Among 11 crystals of space group Fmmm, we want one whose density is 18.2 g/cm³, within 0.6 g/cm³. The density is calculated for each candidate in turn, with PBEsol in VASP.

Each candidate's mean atomic mass is known beforehand and is listed here.

```
candidate	mean atomic mass (u)
ReW2	184.63
TiSiO4	23.32
Ta2W3	182.68
CoMo2	83.61
Ti4Si3Ge	43.54
VFe4	54.86
HfGeO4	52.52
Mn4Al8Co2CuAu	50.87
ReMo2	126.04
Ta2WMo2	147.53
W3Mo2Si10	68.28
```

Earlier work on crystals of space group Fmmm gives a useful rule of thumb: higher mean atomic mass, mostly higher density. That is what steers the next pick.

First up is ReMo2, with a density of 13.9 g/cm³.

Below target, so on to Ta2W3, where the mean atomic mass is higher (182.68 u). It gives 18.5 g/cm³.

This crystal fits the requirement, which wraps up the search after two runs.